## Screening crystals that contain sulfur by electronic permittivity

Which of 13 crystals that contain sulfur attains an electronic permittivity of 6.567, within a tolerance of 0.200? Candidates are calculated in turn, at the EV93 level in VASP 6.6.1. The crystal structures had previously been relaxed with r2SCAN.

The table below lists the band gap of each candidate, taken from calculations carried out previously.

```
candidate    structure  band gap (eV)
ZnS           wurtzite           2.93
MgCdSnS3          P3m1           0.92
LiYS2            I-42d           3.45
AlGaCu2S4          I-4           1.70
ZnS                R3m           2.92
InTlTeS4           I-4           1.36
In2TeS4           I4/m           1.94
LiInS2           I-42d           2.89
Zn2SeS              Cm           2.42
Tl2TeS4           I4/m           1.21
LiGaS2           I-42d           3.71
AlAgS2            P3m1           2.25
Sr2Cu2SeSF2       P4mm           1.89
```

Which candidate to try is decided with reference to crystals that contain sulfur, for which earlier work shows that a larger band gap is mostly accompanied by a lower electronic permittivity.

Starting with Sr2Cu2SeSF2, one obtains an electronic permittivity of 5.272. The value lies below the target, and Tl2TeS4, whose band gap of 1.21 eV is smaller, is tried next. The result is 8.565. A linear estimate places the target at a band gap of about 1.62 eV, and the remaining candidate nearest to it is AlGaCu2S4, whose band gap is 1.70 eV. Its result is 6.672. As the value lies within the tolerance of the target, this crystal is the one sought, found after three runs.